We searched 9 crystals that contain silver for one with an elastic constant C12 of 112.2 GPa, within 3.0 GPa. Each candidate was calculated in turn with PBEsol in the unnamed code. The candidates and their formation energy, taken from earlier calculations, are given below.

| candidate | structure | formation energy (eV/atom) |
|---|---|---|
| TiCu2Ag | I-4m2 | 0.04 |
| Ti2CuAg | P4mm | −0.10 |
| NiAg3 | P-6m2 | 0.17 |
| LaAgSeO | P3m1 | −1.66 |
| LiIn2AgS4 | I-4 | −0.70 |
| CuAg2Sn | I-4m2 | 0.04 |
| La2CuAg | P4/mmm | −0.15 |
| CdAg2SiS4 | I-42m | −0.47 |
| Ag2RhIr | P3m1 | 0.16 |

We guided the choice by a trend seen in earlier results for crystals that contain silver. Those with a higher formation energy mostly show a higher elastic constant C12.

The first candidate is NiAg3. Its elastic constant C12 is 118.0 GPa.

The result exceeds the target. TiCu2Ag, with its lower formation energy of 0.04 eV/atom, gives 129.0 GPa.

TiCu2Ag does not follow the rule of thumb, since its result lies further from the target. The formation energy is not the only factor. To lower the result, we chose Ti2CuAg, whose formation energy is lower (−0.10 eV/atom). This gives 112.6 GPa.

This is the crystal that was sought.